**Candidates for a given volume per atom among crystals that contain scandium**

It is to be found which of 12 crystals that contain scandium reaches a volume per atom of 20.67 Å³ to within 0.50 Å³. For this, PET-OMAD-S calculations in UPET are run on one candidate at a time. For all candidates, the mean atomic mass is known in advance. The values are given in the following table.

| candidate | structure | mean atomic mass (u) |
|---|---|---|
| ScAlIn2 | P4/mmm | 75.4 |
| Sc4Sb3P | Pm-3m | 72.0 |
| Sc2GaInN4 | Pmmm | 41.3 |
| Sc2Zn2P2C | P-6m2 | 42.1 |
| ScCuTeS | Pmm2 | 67.0 |
| Sc4InN5 | I4/m | 36.5 |
| YSc2InN4 | P2/m | 43.7 |
| Sc6AlGaN8 | C2 | 29.9 |
| La2Sc2SiGe | I4mm | 78.1 |
| ScF3 | ReO3 type | 25.5 |
| Sc3TlB | Pm-3m | 70.0 |
| ScAlN2 | Pmn2_1 | 25.0 |

Earlier results for crystals that contain scandium show that those with a higher mean atomic mass mostly have a larger volume per atom. This trend is used to guide the choice of candidates.

A first calculation was made for Sc4InN5, giving 11.42 Å³. To bring the result up, a candidate with a higher mean atomic mass is needed. The next calculation is for ScAlIn2, with a mean atomic mass of 75.4 u, and gives 20.28 Å³. The target of 20.67 Å³ is met by this crystal, so the search is ended here.